The task was to set the biaxial strain in the (0001) plane so that InN (wurtzite) had a density of 6.960 g/cm³, within 0.010 g/cm³. Calculations with PBEsol in Quantum ESPRESSO answered it. Runs were possible only at -2.4, -1.6, -0.8 and 0 %.

The search began at 0 %, which gave 6.889 g/cm³. We had a value that was too low. The physics was clear: stretching a crystal usually lowers its density. So -1.6 % came next. Its result was 7.027 g/cm³. From the last two runs, a straight line gave about -0.82 %. We took -0.8 %, the closest available. It gave 6.956 g/cm³. The result was close enough to the target of 6.960 g/cm³. The search ended after three runs.

The table shows each run in turn, from the first to the last.

```json
[
  {"strain (%)": 0, "density (g/cm³)": 6.889},
  {"strain (%)": -1.6, "density (g/cm³)": 7.027},
  {"strain (%)": -0.8, "density (g/cm³)": 6.956}
]
```